The aim was a density of 4.14 g/cm³ for MgZnO2 (P-4m2), within 0.01 g/cm³, by varying the biaxial strain in the (100) plane. Calculations used PW91 in SIESTA. Only -1.6, -0.8, 0, +0.8 and +1.6 % are available as settings for the runs.

Starting at 0 %, we obtain 4.10 g/cm³.

It is known that stretching a crystal usually lowers its density. The result so far was too low, so the next setting was -0.8 %. This gave 4.14 g/cm³. The result is close enough to 4.14 g/cm³, so no further runs were needed.